## Setting the density of BaSrHf2O6 (P4/mmm) by biaxial strain in the (001) plane

Which biaxial strain in the (001) plane gives BaSrHf2O6 (P4/mmm) a density of 7.563 g/cm³? A deviation of up to 0.020 g/cm³ is accepted. The density is calculated with PBE in GPAW 26.7.0. Runs are possible only at -2, -1, 0, +1 and +2 %.

At 0 %, the result is 7.681 g/cm³. The value so far is too high. Since stretching a crystal usually lowers its density, the next setting is +2 %. It gives 7.446 g/cm³. A straight line through the last two results points to +1.0 %. The nearest setting we can use is +1 %. It gives 7.563 g/cm³. The target is 7.563 g/cm³, and this result lies within the tolerance. We stop here.